# Biaxial strain in the (001) plane as a route to a target maximum zone-centre phonon frequency without LO shift in InAs (zinc blende)

The aim is to find the biaxial strain in the (001) plane at which InAs (zinc blende) has a maximum zone-centre phonon frequency without LO shift of 217.26 cm⁻¹, within 0.50 cm⁻¹. Each run is an r2SCAN+D3(BJ) calculation in the unnamed code. Runs can only be done at -2.4, -1.6, -0.8 and 0 %.

A first run at 0 % gives 214.34 cm⁻¹. The result of the first run, taken at an end of the available settings, is too low. This leaves the settings on one side only. With −0.8 %, the calculation gives 217.38 cm⁻¹. This result is close enough to the target, so no further run is needed.